Which of the crystals that contain silicon has the target minimum direct gap?

Using GLLB-SC in GPAW 26.7.0, we go through 14 crystals that contain silicon one by one, looking for a minimum direct gap of 1.712 eV within 0.400 eV. All calculations start from structures relaxed with PBE. We already have the mean atomic mass for all candidates, as listed below.

\begin{tabular}{lrr}
\hline
candidate & structure & mean atomic mass (u) \\
\hline
Si3PbC4 & P3m1 & 42 \\
HfSi3O8 & P3 & 33 \\
Si9Ge & I-4 & 33 \\
SiGe & Pmna & 50 \\
Si5GeN8 & I-4 & 23 \\
Si2N2O & Cmc2\_1 & 20 \\
TiSi2O6 & C222 & 22 \\
SiO2 & rutile & 20 \\
FeSi & P2\_13 & 42 \\
SiO2 & P6\_222 & 20 \\
SiO2 & P6\_422 & 20 \\
ZrSi5N8 & I-4 & 25 \\
ZrSi2N4 & Pm & 29 \\
Si3Ge2SnN8 & Pm & 33 \\
\hline
\end{tabular}

Past results for crystals that contain silicon point the way: a higher mean atomic mass has mostly come with a smaller minimum direct gap, and the choice follows from that.

1. Our first calculation is for SiO2 (P6_422) and gives 9.748 eV.
2. The value lies above the target, and Si3PbC4, whose mean atomic mass of 42 u is higher, is tried next. The result is 1.337 eV.

So this is the one, and no further candidates need checking.